Worked exercise: searching crystals of space group P3m1 for a given density

We look for a crystal with a density of 3.167 g/cm³, give or take 0.200 g/cm³, among 9 crystals of space group P3m1. The calculations use PBEsol in VASP 6.6.1 and are done for one candidate at a time.

The mean atomic mass is already known for every candidate, as listed below.

| candidate | mean atomic mass (u) |
|---|---|
| In2SbP | 95.6 |
| Ge2SnSe3 | 83.5 |
| CdSnS2 | 73.8 |
| NiPd2RuSi2 | 71.5 |
| Al3BN4 | 18.5 |
| Al2BN3 | 17.8 |
| IrTeO | 111.9 |
| Al2In2As3N | 65.3 |
| EuSiN2 | 52.0 |

For crystals of space group P3m1, earlier results suggest that the density tends to be higher when the mean atomic mass is higher. We let this guide the search. The first candidate is IrTeO, and its density comes out as 11.297 g/cm³. Since the value is too high, we look for a lower mean atomic mass. Al2BN3, at 17.8 u, gives 3.286 g/cm³. That matches the target of 3.167 g/cm³, and the search is complete.